## Among crystals that contain ruthenium, one crystal with the wanted density of states near the Fermi level

The aim is to find, among 12 crystals that contain ruthenium, one with a density of states near the Fermi level of 0.885 states/eV per atom within 0.020 states/eV per atom. Candidates are calculated one at a time with HSE06 in VASP. The mean nearest-neighbour distance of every candidate is known from previous calculations and is tabulated as follows.

| candidate | mean nearest-neighbour distance (Å) |
|---|---|
| NbCo2Ru (P4/mmm) | 2.5903 |
| AlRu (CsCl type) | 2.5734 |
| Al2Ru (antifluorite) | 2.5124 |
| RuSe2 (rutile) | 2.4225 |
| GaRu (CsCl type) | 2.5935 |
| PtRu (P4/mmm) | 2.6936 |
| RuO2 (rutile) | 1.9103 |
| TaCo2Ru (P4/mmm) | 2.5976 |
| PtRu (CsCl type) | 2.6607 |
| Co2RuMo (P4/mmm) | 2.5486 |
| AgRu (CsCl type) | 2.7017 |
| RuS2 (rutile) | 2.2934 |

Among crystals that contain ruthenium, a larger mean nearest-neighbour distance has in earlier results mostly gone with a higher density of states near the Fermi level. The search makes use of this.

The first candidate is AlRu, whose density of states near the Fermi level comes out as 0.510 states/eV per atom. As the value is below the target, PtRu (P4/mmm) is tried next, having a larger mean nearest-neighbour distance (2.6936 Å). It yields 0.895 states/eV per atom. This lies within the tolerance of the target, and the crystal is the one looked for. The search ends after two runs.